Control of the electron affinity of Al2O3 (R-3c) through the thickness of a film with (0001) faces

The question here is at which thickness of a film with (0001) faces the electron affinity of Al2O3 (R-3c) reaches 1.781 eV, within 0.010 eV. I answered it with PBE calculations in VASP 6.6.1. I could run the calculations only at the following settings: 4.4, 8.7, 13.1 and 17.5 Å.

The first run, at 4.4 Å, gave 2.230 eV.

At the extreme setting used first, the result came out too high. This left settings on one side only, and the following run, at 13.1 Å, gave 1.776 eV.

This is within the tolerance, so the search ended there after two runs.